Locating the biaxial strain in the (001) plane at which TaNbO5 (P2_1/m) reaches a target mean nearest-neighbour distance

Calculations with PBEsol in VASP 6.6.1 determine at which biaxial strain in the (001) plane the mean nearest-neighbour distance of TaNbO5 (P2_1/m) comes to 1.9365 Å within 0.0020 Å. The available settings are limited to 0, +1.2, +2.4 and +3.6 %.

The first run, at 0 %, gives 1.9237 Å.

We know that stretching a crystal usually moves its atoms apart. As the present value is too low, the search continues with +1.2 % and obtains 1.9369 Å.

This satisfies the tolerance, and the search concludes.

We interpolate between the calculated points and find that exactly 1.9365 Å lies near +1.16 %.